At which biaxial strain in its plane does the band gap of GeTe (single layer) come to 0.951 eV, within 0.030 eV? This was determined from PBEsol calculations in VASP 6.6.1. Apart from -1.5, 0, +1.5 and +3 %, no settings are accessible to the runs.

At 0 %, a value of 0.625 eV is obtained. As the result is too low and the direction is not yet clear from one point, +1.5 % was tried as well. This gives 0.807 eV. A linear estimate from the last two runs puts the target at about +2.7 %. The closest setting available, +3 %, was used and gives 0.944 eV. The result is close enough to the target of 0.951 eV, and three runs were needed in total.